The question is at which share of O replaced by N the distance to the site's neighbours of SiO2 (rutile) equals 1.800 Å, to within 0.001 Å. It is answered by LDA calculations carried out in VASP. Runs are available only at the following settings: 0, 6.25, 12.5 and 25 %.

The first run is made at 0 % and gives 1.773 Å.

The first run used a setting at one end of the available range and gave a value below the target. Only settings on one side remain. The next run uses 12.5 % and gives 1.793 Å.

The change was in the right direction but too small. Continuing to 25 % gives 1.800 Å.

The result agrees with the target of 1.800 Å within the tolerance. The search is complete after three runs.